The aim here is a volume per atom of 16.194 Å³ for Ba2TaBiO6 (R-3), to within 0.020 Å³, by adjusting the biaxial strain in the (0001) plane. Each trial is a calculation with SevenNet-0+D3(BJ) in SevenNet. The calculations can only be carried out at a fixed set of settings, namely -1.6, -0.8, 0, +0.8 and +1.6 %.

Starting at 0 %, the calculation returns 15.956 Å³. The value so far is too low. Since stretching a crystal usually gives it more volume, the next setting to try is +1.6 %, on the side this points to. It gives 16.198 Å³. This result is within the tolerance, which brings the search to an end.